# The effective hole mass across single layers that contain selenium and how to locate a target value

The task is to find, among 10 single layers that contain selenium, one whose effective hole mass is 0.30 mₑ to within 0.02 mₑ. Each candidate is calculated in turn with rVV10 in the unnamed plane-wave code. Before starting, it helps to look at what is already known. The band gap of each candidate has been calculated before and is given below.

\begin{tabular}{lr}
\hline
candidate & band gap (eV) \\
\hline
Ag2WSe4 & 1.1 \\
MgPSe3 & 1.9 \\
GeSnSeS & 1.3 \\
ScSiSe3 & 1.2 \\
GeSe & 1.2 \\
ZrHf2Se4S2 & 0.7 \\
In2SeS & 1.4 \\
BiSbTeSe2 & 0.8 \\
AsSe2 & 1.4 \\
Th2SeS5 & 1.5 \\
\hline
\end{tabular}

Among single layers that contain selenium, a larger band gap has mostly gone with a larger effective hole mass in earlier results. This tells us where to look first.

For MgPSe3, our first candidate, the calculation gives 0.55 mₑ.

To bring the result down, we pick a crystal with a smaller band gap, namely Th2SeS5 at 1.5 eV. The calculation gives 0.73 mₑ.

The result for Th2SeS5 moved away from the target, against the rule of thumb. So band gap is not all that counts, and we carry on with the search. Since we are above the target, we move to a smaller band gap. The candidate is AsSe2 (1.4 eV), and it gives 0.37 mₑ.

The result is above the target, so the next candidate should have a smaller band gap. We take ScSiSe3, whose band gap is 1.2 eV, and get 0.30 mₑ.

So ScSiSe3 is the crystal we were looking for, with 0.30 mₑ, found in four runs.